Among 10 crystals of three elements, we seek one with a maximum zone-centre phonon frequency without LO shift of 381 cm⁻¹ (within 20 cm⁻¹). Candidates are calculated singly, with PET-OMAD-S in UPET, until one meets this. Previous calculations provide the volume per atom of each candidate, and the table below gathers them together.

```
candidate     structure  volume per atom (Å³)
ScAgSn     half-Heusler                22.075
NbMoSi4            C2/m                13.843
Cd5Te4Se         I4/mmm                26.128
K3Sb2Cl9           P321                32.158
Sc4InN5            C2/m                11.419
GaInS3               Cc                23.792
LiZnCu2         Heusler                12.056
Ba3GeSe4         P4/mmm                32.443
Rb2NbCl6          Fm-3m                27.392
Y2Si2O7            C2/m                12.955
```

The choice is guided by earlier results for crystals of three elements, in which those with a larger volume per atom mostly have a lower maximum zone-centre phonon frequency without LO shift.

Starting with K3Sb2Cl9, we obtain a maximum zone-centre phonon frequency without LO shift of 291 cm⁻¹. Since the value falls short of the target, the next candidate should have a smaller volume per atom. This is Rb2NbCl6, at 27.392 Å³, which yields 327 cm⁻¹. The last two results, taken on a straight line, point to a volume per atom of about 20.243 Å³. We therefore take ScAgSn, whose volume per atom of 22.075 Å³ is nearest, and obtain 205 cm⁻¹. With ScAgSn the value moved in the wrong direction, which shows that volume per atom does not decide everything. The search continues. As the result lies below the target, the next choice is NbMoSi4, with a smaller volume per atom of 13.843 Å³. It gives 376 cm⁻¹. That matches the target, 381 cm⁻¹, and the search ends here.